# A search for a target Young's modulus of CaTe (rock salt) by adjusting the share of Te replaced by Se

At which share of Te replaced by Se does the Young's modulus of CaTe (rock salt) come to 77.90 GPa, within 1.00 GPa? This is answered with calculations using PBEsol in GPAW. The choice is limited to 0, 50, 75 and 100 %, because runs were possible only at these settings.

We start at 100 %, which gives 85.23 GPa. With the first run at the limit of the range and its value too high, only the settings on the far side were left to try. 50 % came next and gave 71.89 GPa.

The last two runs give a linear estimate of about 73 %. The nearest setting to this is 75 %, where the result is 77.71 GPa. This meets the target within the tolerance, which ended the search.